Locating a crystal with a given ionisation energy among films with (11-20) faces that contain phosphorus

Among 9 films with (11-20) faces that contain phosphorus, which one has an ionisation energy of 5.16 eV, to within 0.01 eV? Each candidate is calculated in turn with PBEsol, using VASP 6.6.1. Earlier calculations give the mean nearest-neighbour distance of each candidate, as listed in the table below.

```
candidate         crystal structure   film  mean nearest-neighbour distance (Å)
Al4SbAs2P(11-20)                R3m  6.1 Å                               2.4378
Al2InAsP2(11-20)               P3m1  4.0 Å                               2.3575
AlInSbP(11-20)                  R3m  8.5 Å                               2.4698
AlGaAsP(11-20)                 P3m1  9.8 Å                               2.3699
In3SbP2(11-20)                 P3m1  8.6 Å                               2.5753
AlInAsP(11-20)                  R3m  8.2 Å                               2.4146
Al2InBP4(11-20)                P3m1  3.8 Å                               2.1711
CdGeP2(11-20)                   R3m  8.0 Å                               2.3315
B2PN(11-20)                     R3m  5.8 Å                               1.5725
```

Among films with (11-20) faces that contain phosphorus, a larger mean nearest-neighbour distance has mostly gone with a lower ionisation energy in earlier results. This helps us decide which candidate to try.

We start with AlInAsP(11-20). Its ionisation energy is calculated to be 5.38 eV.

To bring the value down, we pick a crystal with a larger mean nearest-neighbour distance: In3SbP2(11-20), at 2.5753 Å. This gives 4.93 eV.

A linear estimate from the last two results suggests a mean nearest-neighbour distance of about 2.4932 Å. Among those left, AlInSbP(11-20) is nearest, with 2.4698 Å. Its result is 5.08 eV.

From a straight line through the two most recent results, we need a mean nearest-neighbour distance of about 2.4135 Å. Al4SbAs2P(11-20), with 2.4378 Å, is the closest of the remaining candidates and gives 5.16 eV.

This is the crystal we were looking for, so the search stops here.